For GaSb (zinc blende), we search for the share of Sb replaced by Bi at which the density equals 6.791 g/cm³ within 0.090 g/cm³. All runs use PET-MAD-S 1.6 in UPET. The set of possible settings consists of 0, 25, 50, 75 and 100 % and nothing in between.

The first run, at 0 %, gives 5.498 g/cm³. Since the first run sits at the end of the range and falls short, the next step goes the only way left. We try 25 % and obtain 5.960 g/cm³.

A straight line through the last two runs reaches the target at about 70 %. The nearest available setting, 75 %, gives 6.806 g/cm³. This meets the target: at 75 %, the value is 6.806 g/cm³, close enough to 6.791 g/cm³ after three runs.